The question was at which strain along [110] under uniaxial stress the band gap of AlSb (zinc blende) reaches 0.993 eV, within 0.010 eV. It was answered by calculations with PBEsol in PySCF 2.15.1. Only -2.4, -1.6, -0.8 and 0 % are available as settings for these runs.

A first run was made at 0 % and gave 1.066 eV. Since the first run already used an extreme setting and its value came out too high, the search could only continue in one direction. The next run was made at -1.6 %, which gave 0.920 eV. A linear estimate from the last two runs puts the target at about -0.80 %, so the nearest setting available, -0.8 %, was used next. It gave 0.995 eV. The target of 0.993 eV is met within the tolerance, so no further runs were needed.

The table below gives every run mentioned above, in the sequence in which it was carried out.

| strain (%) | band gap (eV) |
|---|---|
| 0 | 1.066 |
| -1.6 | 0.920 |
| -0.8 | 0.995 |